At what strain along [001] under uniaxial stress does the mean nearest-neighbour distance of PbTiO3 (P4mm) reach 1.9941 Å, to within 0.0005 Å? We answer this with calculations using PBEsol in GPAW. Only the settings -1.5, -0.75, 0, +0.75 and +1.5 % are open to calculation, so the search proceeds over this list alone.

Our first run is made at 0 %, and it gives 1.9964 Å.

Because the value is too high and one point fixes no direction, we take a second point at +0.75 %, where we find 1.9941 Å. The result lies within the tolerance, and the search for 1.9941 Å is complete after two runs.